**The Young's modulus of crystals that contain zinc and the choice of a crystal**

Which of 10 crystals that contain zinc reaches a Young's modulus of 94.26 GPa, within 3.00 GPa? Each candidate is calculated in turn with MACE-MPA-0+D3(BJ) in MACE 0.3.16. Earlier calculations supply the mean nearest-neighbour distance of the candidates, which the table below collects.

| candidate | mean nearest-neighbour distance (Å) |
|---|---|
| MgZnSnO4 (Pmc2_1) | 1.97 |
| Mg2ZnBe2O5 (Imm2) | 1.76 |
| Mg2Zn5O7 (R3m) | 1.98 |
| MgZn5O6 (P31m) | 1.98 |
| Mg3Zn2CdO6 (Cm) | 1.99 |
| Zn5CdSe2S4 (Cm) | 2.37 |
| Mg2ZnCd2S5 (Imm2) | 2.43 |
| Zn5Te3Se2 (Cm) | 2.51 |
| Zn3CdSe4 (P-43m) | 2.49 |
| Zn2Ag4Si2S5O3 (P1) | 2.02 |

For crystals that contain zinc, earlier results show that a larger mean nearest-neighbour distance mostly goes with a lower Young's modulus, and this guides the choice. The calculation for MgZn5O6, taken first, yields 108.34 GPa. Too high. Moving to a larger mean nearest-neighbour distance, the next candidate is Zn2Ag4Si2S5O3 (2.02 Å), which gives 42.81 GPa. This result is too low, so a crystal with a smaller mean nearest-neighbour distance is taken next: Mg3Zn2CdO6, with a mean nearest-neighbour distance of 1.99 Å. It gives 95.83 GPa. This is the crystal in question, and no further candidates need be examined.